### Worked example: finding the strain along [001] under uniaxial stress at which NaTlSb2Se4 (C2/m) reaches a chosen band gap

Let us find the strain along [001] under uniaxial stress at which NaTlSb2Se4 (C2/m) reaches a band gap of 0.56 eV, to within 0.02 eV. We try settings one at a time, calculating each with GPAW at the GLLB-SC level. The structures used here were relaxed beforehand with PBEsol. Only the settings -1, 0, +1 and +2 % are open to us, so we work with these.

Run one is at 0 % and yields 0.71 eV.

Since the result is too high and one point says nothing about the trend, we also try +2 %. This gives 0.52 eV.

Since the target falls between the runs at 0 % and +2 %, the next setting is +1 %, in between. The result is 0.62 eV.

The target of 0.56 eV lies between the results for +1 % and +2 %, which are neighbours among the available settings, but neither result is within the tolerance. The closest is +2 %, with 0.52 eV. A straight line between the two results would reach the target at about +1.6 %.